Search over biaxial strain in the (10-10) plane for a given Fermi velocity of ZnCuSeS (P3m1)

Which biaxial strain in the (10-10) plane brings the Fermi velocity of ZnCuSeS (P3m1) to 3.91 ×10⁵ m/s, within 0.01 ×10⁵ m/s? Calculations with PBE, done in VASP 6.6.1, settle this. Runs are possible only at -2, -1, 0, +1 and +2 %.

The first run, at -2 %, gives 3.97 ×10⁵ m/s.

The value from the first run is too high. That run used an extreme setting, so only one direction is left. We take -1 % next. The result is 3.91 ×10⁵ m/s.

This is within the tolerance. The search ends.